### Selecting from crystals of three elements by band gap

One candidate at a time, calculations with PBE in GPAW 26.7.0 determine the band gap until one of 9 crystals of three elements gives 3.4 eV within 0.1 eV. A separate method, LDA, supplies the relaxed crystal structures used here. For every candidate, the mean atomic mass is already known and appears in the table.

| candidate | structure | mean atomic mass (u) |
|---|---|---|
| CoNi3Sn8 | P4/mmm | 98.72 |
| TaGaO4 | C2 | 52.44 |
| AgPtPb | Imma | 170.05 |
| ZrSnS4 | Imma | 56.36 |
| TaNbC2 | P-6m2 | 74.47 |
| Mg4TeSe3 | Cm | 57.72 |
| SiGeSn2 | R3m | 84.53 |
| Al4GaSb5 | Imm2 | 78.65 |
| YH3O3 | P6_3/m | 19.99 |

Earlier results for crystals of three elements show that those with a higher mean atomic mass mostly have a smaller band gap. This guides the choice of candidates. The first candidate is TaNbC2. Its band gap is 0.0 eV. That is too low, so the next candidate has a lower mean atomic mass: TaGaO4, with a mean atomic mass of 52.44 u. It gives 3.4 eV. This crystal is the one the search looks for, so the search stops here.